Finding the pressure at which Zr2TiVSi4 (Pmm2) reaches the wanted volume per atom

I search for the pressure that gives Zr2TiVSi4 (Pmm2) a volume per atom of 15.9 Å³, within 0.1 Å³. The runs use MACE-MPA-0 in MACE 0.3.16. I can run the calculations at 0, 3, 6, 9 and 12 GPa and at no other settings.

I start at 0 GPa and get 16.3 Å³. The value so far is too high. Since pressure lowers the volume per atom, I move to 3 GPa, which gives 15.9 Å³. It falls within the tolerance, which ends the search after two runs.